Which of 9 crystals of three elements has a longitudinal speed of sound of 5.08 km/s, within 0.20 km/s? We calculated the longitudinal speed of sound with PBE in VASP 6.6.1, one candidate at a time.

Values of the mean nearest-neighbour distance from earlier calculations are collected for all candidates in the following table.

| candidate | structure | mean nearest-neighbour distance (Å) |
|---|---|---|
| AlGa3O6 | R3 | 1.927 |
| AgHgO | half-Heusler | 2.563 |
| GaAlAs2 | P3m1 | 2.482 |
| BaTiO3 | cubic perovskite | 2.177 |
| LaSc3O6 | R3 | 2.111 |
| ZrNbC2 | P4/mmm | 2.285 |
| TlBiTe2 | R-3m | 3.251 |
| TiAlN2 | P-4m2 | 1.943 |
| La3InSi | Pm-3m | 3.085 |

For crystals of three elements, earlier results indicate that the longitudinal speed of sound is mostly lower where the mean nearest-neighbour distance is larger. The search made use of this relation. The first candidate, AlGa3O6, gives a longitudinal speed of sound of 7.70 km/s. As the result exceeds the target, we turned to a crystal with a larger mean nearest-neighbour distance, namely GaAlAs2 (2.482 Å), which yields 5.18 km/s. The result lies within the tolerance, and this crystal is therefore the one sought.